# A target density among crystals of space group P6/mmm

Which of 17 crystals of space group P6/mmm has a density of 5.3 g/cm³, within 0.4 g/cm³? Calculations with WC in GPAW, one candidate at a time, can find out.

Each candidate comes with a known mean atomic mass, shown in the following table.

| candidate | mean atomic mass (u) |
|---|---|
| MoB2 | 39 |
| ScC2 | 23 |
| CaCu5 | 60 |
| MgB2 | 15 |
| VB2 | 24 |
| YB2 | 37 |
| HfB2 | 67 |
| LaCu2 | 89 |
| FeB2 | 26 |
| TiB2 | 23 |
| ScP2 | 36 |
| NbB2 | 38 |
| ZrCo6Si6 | 47 |
| LaGa2Pt3 | 144 |
| TaB2 | 68 |
| CaPd5 | 95 |
| WB2 | 68 |

A useful pattern holds for crystals of space group P6/mmm in earlier results: a higher mean atomic mass mostly comes with a higher density. Starting with CaPd5, the calculation gives 9.0 g/cm³. Too high, then. Next is CaCu5, whose mean atomic mass of 60 u is lower, and it yields 6.7 g/cm³. The last two points suggest, along a straight line, a mean atomic mass near 39 u. Among those left, MoB2 is closest at 39 u, and its result is 7.5 g/cm³. The result for MoB2 moved away from the target, against the rule of thumb, so mean atomic mass is not all that counts. The search goes on. Since the value is above the target, MgB2 follows, its mean atomic mass of 15 u being lower. It returns 2.7 g/cm³. By a linear estimate from the last two results, the target lies near a mean atomic mass of 28 u. The closest remaining candidate is FeB2, at 26 u, which yields 6.0 g/cm³. A linear estimate aims at a mean atomic mass of about 24 u, and VB2, at 24 u, is the nearest candidate remaining. It gives 5.2 g/cm³. This crystal fits, and the search ends here.